Goal: among 10 crystals that contain oxygen, find one whose Young's modulus is 132.0 GPa within 4.0 GPa. Calculations use MACE-MPA-0 in MACE 0.3.16, one crystal at a time.

The table lists the volume per atom of each candidate from earlier calculations.

\begin{tabular}{lrr}
\hline
candidate & structure & volume per atom (Å³) \\
\hline
Ca8Sb4H2O & I4/mmm & 24.4 \\
TaRuPb2O6 & P4/mmm & 13.4 \\
Na2TaNbO6 & P4/m & 12.4 \\
SrPtTeO6 & P312 & 14.8 \\
MgZn2SnO4 & Pm & 14.1 \\
YScSi2O7 & C2/m & 12.6 \\
MgO & wurtzite & 12.1 \\
LuScSi2O7 & C2 & 12.3 \\
SiCO4 & P1 & 12.5 \\
KLaCrO4 & I4mm & 13.5 \\
\hline
\end{tabular}

For crystals that contain oxygen, those with a larger volume per atom mostly have a lower Young's modulus. We use this to choose the next candidate. For MgZn2SnO4, the first candidate, the Young's modulus is 53.1 GPa. The value is below the target. We move to a smaller volume per atom and try MgO (12.1 Å³), which gives 131.5 GPa. This is the crystal we wanted. We stop here.